## Crystals of space group P3m1: which one has the wanted mean nearest-neighbour distance

We look for a mean nearest-neighbour distance of 2.49 Å, within 0.02 Å, among 11 crystals of space group P3m1. One crystal is calculated at a time. The method is r2SCAN, and the program is VASP. The table below gives the known mean atomic mass of every candidate.

| candidate | mean atomic mass (u) |
|---|---|
| Ga6As5P | 68.7 |
| In2Ni2Bi | 111.2 |
| SiGe7 | 67.1 |
| InCu3Au3Sn5 | 124.2 |
| IrRu3 | 123.9 |
| Ge5Sn3 | 89.9 |
| Zr2Si3Sn2C3 | 54.0 |
| GaInSb2 | 107.0 |
| MgHg2Te3 | 134.7 |
| Zn4TeSe3 | 78.3 |
| AlGaSbN | 58.1 |

Among crystals of space group P3m1, a higher mean atomic mass usually goes with a larger mean nearest-neighbour distance. The search uses this to pick the next candidate. The first candidate is Ge5Sn3. Its mean nearest-neighbour distance comes out as 2.58 Å. This is too high. So a crystal with a lower mean atomic mass is next: Ga6As5P, with 68.7 u. It gives 2.43 Å. The last two results, joined by a straight line, suggest a mean atomic mass of about 77.2 u. Zn4TeSe3 is nearest among those left, at 78.3 u. It gives 2.48 Å. This crystal meets the target. No further candidates were checked.